Find which of 8 crystals of space group R3m has an effective electron mass within 0.01 mₑ of 0.08 mₑ. Each candidate is calculated in turn, using PW91 in Quantum ESPRESSO. Before these calculations, the structures were relaxed with PBE.

For reference, earlier calculations provide the band gap of every candidate:

| candidate | band gap (eV) |
|---|---|
| NaBiTeSe | 1.14 |
| Zn3GaInO6 | 0.98 |
| Si4SnC5 | 1.11 |
| Al2SbAs | 0.37 |
| NbAu3Se3S | 0.40 |
| Si4PbC5 | 0.48 |
| KNaLi2I2Cl2 | 3.42 |
| NbAu3SeS3 | 0.43 |

In earlier results for crystals of space group R3m, the band gap and effective electron mass mostly rise together, a larger band gap going with a larger effective electron mass. This shapes the choice.

The calculation for Si4SnC5, taken first, gives 0.39 mₑ.

The value is too high. Moving to a smaller band gap, Al2SbAs (0.37 eV) gives 0.08 mₑ.

This is the crystal we were looking for, so the search ends here.